At which biaxial strain in the (11-20) plane does the in-plane stress of Nb5VN6 (P-6m2) come to 10.8 GPa, within 1.0 GPa? We answer this with calculations using PET-OMAD-S in UPET. The settings available for the runs were -2, -1, +1 and +2 %, and no others.

At +1 %, the first calculation gives 5.8 GPa. The value so far is too low. Since more stretching needs more tensile stress, the next setting should lie on the side that corrects this, so we try +2 %, which gives 11.4 GPa. The result is within the tolerance, so the search is complete after two runs in total.